The aim was to find the share of O replaced by N that brings the lattice parameter b of HfWO5 (Pm) to 3.819 Å, within a tolerance of 0.001 Å, on the basis of PW91 calculations carried out in SIESTA 5.4.2. Runs can be carried out only at 0, 5, 10 and 20 %, with no intermediate settings.

The first run, at 10 %, gives 3.830 Å. The result lies above the target. Because the direction of change is not yet known, a second run at 0 % was performed, which gives 3.819 Å. This agrees with the target of 3.819 Å within the tolerance, and the search therefore ends here.